The search covers 11 crystals that contain titanium, with the goal of a formation energy of −0.4307 eV/atom to within 0.1000 eV/atom. Candidates are calculated one by one with r2SCAN as implemented in VASP.

From earlier calculations, the mean nearest-neighbour distance is known for every candidate. The values are shown below.

| candidate | structure | mean nearest-neighbour distance (Å) |
|---|---|---|
| ZrTi2TaN4 | C2/m | 2.135 |
| CaTiO3 | Cmcm | 2.044 |
| BaSr2Ti2SnO9 | P3m1 | 2.133 |
| ScTi2N3 | Immm | 2.136 |
| HfTiSnN3 | P3m1 | 2.190 |
| CdTiO3 | Pnma | 2.028 |
| Zr2TiVSi4 | Pmm2 | 2.569 |
| ThTi2O6 | C2/m | 1.943 |
| TiNbMo2Si4 | Pmm2 | 2.596 |
| ZrTiVSi6 | P2 | 2.542 |
| NaTi2BiO6 | R3 | 1.973 |

In earlier results for crystals that contain titanium, those with a larger mean nearest-neighbour distance mostly had a higher formation energy. The search relies on this trend when choosing candidates.

1. For the first candidate, ZrTi2TaN4, the calculated formation energy is −1.7256 eV/atom.
2. Because the last result is too low, the search moves to a crystal with a larger mean nearest-neighbour distance, namely ZrTiVSi6 (2.542 Å). The result is −0.4339 eV/atom.

This is close enough to the target of −0.4307 eV/atom, and the search among the crystals ends here.